Which of 9 crystals that contain aluminium has a shear modulus of 37.32 GPa within 1.00 GPa? Candidates calculated in turn with PET-OMat-S+D3(BJ) using UPET. Earlier calculations give the following formation energy for the candidates.

```
candidate            formation energy (eV/atom)
Sc6AlInN8 (Pm)                           -1.707
AlInP2 (P-4m2)                           -0.368
Al3Ga5Sb6As2 (Pm)                        -0.117
Al3In5Sb4As2P2 (Cm)                      -0.120
Al3CuP2Se2 (P-4m2)                       -0.570
ScAlInN3 (Cm)                            -1.083
Al3Ga2InSb6 (C2)                         -0.057
Al4GaAs5 (R3m)                           -0.386
Al2Ga5InSb8 (Cm)                         -0.060
```

Guide for the search: in earlier results for crystals that contain aluminium, shear modulus mostly falls as formation energy rises, a higher formation energy going with a lower shear modulus.

First candidate: ScAlInN3. Shear modulus: 63.37 GPa. Above target, so higher formation energy next: Al3CuP2Se2, formation energy -0.570 eV/atom, gives 36.90 GPa. This is the crystal sought. Search closed.